**Screening of crystals that contain hafnium for band gap**

Among 11 crystals that contain hafnium, a crystal is sought whose band gap equals 3.73 eV, within 0.20 eV. Each candidate is calculated in turn with PBEsol in VASP. Before these calculations, all structures had been relaxed using PBE.

Listed below is the mean atomic mass of each candidate, known before the search.

```json
[
  {"candidate": "Hf3TiO8", "structure": "P-4m2", "mean atomic mass (u)": 59.3},
  {"candidate": "HfO2", "structure": "P4_2/mnm", "mean atomic mass (u)": 70.2},
  {"candidate": "Hf3TiCN3", "structure": "R3m", "mean atomic mass (u)": 79.7},
  {"candidate": "ZrHfGe2O8", "structure": "Pm", "mean atomic mass (u)": 45.2},
  {"candidate": "SrHfO3", "structure": "I4/mcm", "mean atomic mass (u)": 62.8},
  {"candidate": "SrHfAl2O6", "structure": "Imm2", "mean atomic mass (u)": 41.6},
  {"candidate": "HfTiGe2", "structure": "Cmmm", "mean atomic mass (u)": 92.9},
  {"candidate": "ZrHfNb2N4", "structure": "Pmmm", "mean atomic mass (u)": 63.9},
  {"candidate": "HfTaNb2C3", "structure": "R3m", "mean atomic mass (u)": 83.0},
  {"candidate": "Hf2TiSiO8", "structure": "Cmm2", "mean atomic mass (u)": 46.7},
  {"candidate": "ZrHfTiO6", "structure": "P3m1", "mean atomic mass (u)": 46.0}
]
```

Previous results show a trend within crystals that contain hafnium: a higher mean atomic mass mostly goes with a smaller band gap. The search uses this to choose.

1. First in line is HfTaNb2C3. Its calculated band gap is 0.00 eV.
2. Too low a result leads to ZrHfTiO6, a candidate with a lower mean atomic mass (46.0 u). The calculation gives 1.82 eV.
3. This is too low, so a crystal with a lower mean atomic mass comes next: SrHfAl2O6, whose mean atomic mass is 41.6 u. It gives 3.95 eV.
4. Joining the last two results by a straight line gives a mean atomic mass of roughly 42.1 u for the target. With a mean atomic mass of 45.2 u, ZrHfGe2O8 is the closest of those left, and its result is 3.61 eV.

That crystal meets the target of 3.73 eV, and the search stops here.